At which strain along [1-100] under uniaxial stress does the maximum zone-centre phonon frequency without LO shift of GaAs (wurtzite) reach 219.4 cm⁻¹? We allow a tolerance of 0.5 cm⁻¹ and find the answer with GFN1-xTB calculations in tblite. Only the following settings are open to us for calculations: -2.4, -1.6, -0.8 and 0 %. Any answer must come from one of these.

The search starts at -2.4 %, where the result is 225.8 cm⁻¹.

With -1.6 %, the next run gives 222.9 cm⁻¹. We chose this setting because the first run, made at one end of the range, gave a value that was too high, which leaves only the settings on one side.

A straight line through the last two runs reaches the target at about -0.63 %. The nearest setting available is -0.8 %, and it gives 219.7 cm⁻¹.

This is close enough to the target of 219.4 cm⁻¹, so the search ends after three runs.

To keep track of the steps, all runs are collected here in the order they were carried out.

| strain (%) | max. phonon at Γ, no LO shift (cm⁻¹) |
|---|---|
| -2.4 | 225.8 |
| -1.6 | 222.9 |
| -0.8 | 219.7 |